We search 11 crystals that contain iodine for an effective electron mass of 0.403 mₑ, within 0.010 mₑ. One candidate is calculated at a time, with WC in SIESTA.

For each candidate, the band gap is known from earlier calculations. The table shows these values.

```
candidate  structure  band gap (eV)
CaMgAsI         Pmm2           1.12
BaIF          P4/nmm           4.08
K5AuI2O2        Pbam           2.09
K3I2Br         P-3m1           3.97
InTl2I3         Cmmm           0.90
Zn2AsI           R3m           0.32
Cs2IBr       Heusler           4.19
KNaHI           P4mm           3.59
CuAuI2          P3m1           0.51
CsKICl        P4/mmm           4.22
Na3I2Br        P-3m1           3.51
```

For crystals that contain iodine, earlier results link the two properties. Those with a larger band gap mostly have a larger effective electron mass. The next candidate is chosen on this basis.

The first candidate is CaMgAsI. Its effective electron mass comes out as 0.205 mₑ.

This is too low. So a crystal with a larger band gap is next: KNaHI, with 3.59 eV. It gives 0.377 mₑ.

Linear estimate: a band gap of about 3.96 eV. Nearest remaining candidate: K3I2Br (3.97 eV). Result: 0.350 mₑ.

The result for K3I2Br does not follow the rule of thumb. So band gap does not explain everything. The search continues. To raise the value, a crystal with a larger band gap is needed. CsKICl, with 4.22 eV, gives 0.401 mₑ.

This is the one that was looked for. The search stops after four runs.